Determination of the strain along [1-100] under uniaxial stress that gives Si2Ge (P-3m1) the required transverse strain

Calculations with PBEsol in VASP are carried out at several settings of strain along [1-100] under uniaxial stress in order to determine where the transverse strain of Si2Ge (P-3m1) reaches 0.41 %, within 0.05 %. The set of admissible settings is restricted to -2.4, -1.2, +1.2 and +2.4 %.

The first run, at +1.2 %, gives −0.25 %.

The present value is too low. As a crystal that is stretched in one direction usually shrinks across it, the appropriate next setting is −1.2 %. The calculation at this setting gives 0.26 %.

The straight line through the two latest results crosses the target at about −1.9 %. Accordingly, the next run is made at −2.4 %, the closest available setting. It gives 0.53 %.

The workflow reports no setting within the tolerance. The target of 0.41 % falls between the results for the adjacent settings −2.4 % and −1.2 %. The smaller deviation occurs at −2.4 %, which gives 0.53 %, and a straight-line interpolation between the two results reaches the target at about −1.9 %.